**Target shear modulus for SrO (rock salt): scan of share of O replaced by S**

Calculations with PBEsol in Quantum ESPRESSO 7.5 determine the share of O replaced by S that brings the shear modulus of SrO (rock salt) to 43 GPa within 1 GPa. Of all settings, only 0, 25, 50, 75 and 100 % can be used for runs.

At 0 %: 60 GPa. 50 % is tried next, as the first run, made at the outermost setting, came out too high and left settings on one side only. Result: 43 GPa. The search is complete after two runs, as this result lies within tolerance.